## Which of the crystals of space group R-3 has the wanted minimum direct gap?

The search covers 13 crystals of space group R-3, looking for a minimum direct gap of 1.8 eV within 0.1 eV. I calculated the minimum direct gap for one candidate at a time, with PBE in GPAW 26.7.0.

What we did know from the start is the mean atomic mass of each crystal:

```
candidate	mean atomic mass (u)
MgSnO3	38
In2O3	56
MgTiSe3	62
ZnHgC2O6	39
Ba2TaBiS6	86
Ba2TaPS6	68
Si5P6O25	20
MoTe3O12	42
Ba2TaSbS6	77
Ba2TaAsS6	72
CdSnO3	56
Li2NbAsO6	28
Ba2ScTaS6	69
```

Among crystals of space group R-3, a higher mean atomic mass has mostly gone with a smaller minimum direct gap in earlier results. I used that to guide the choice.

Starting with MgSnO3, the calculated minimum direct gap is 2.9 eV. That is too high, so the next candidate should have a higher mean atomic mass: In2O3, with a mean atomic mass of 56 u. It gives 1.1 eV. The value is too low. Going to a lower mean atomic mass leads to MoTe3O12 at 42 u, which gives 1.8 eV. This is close enough to the target of 1.8 eV, so the search ends here, after three runs.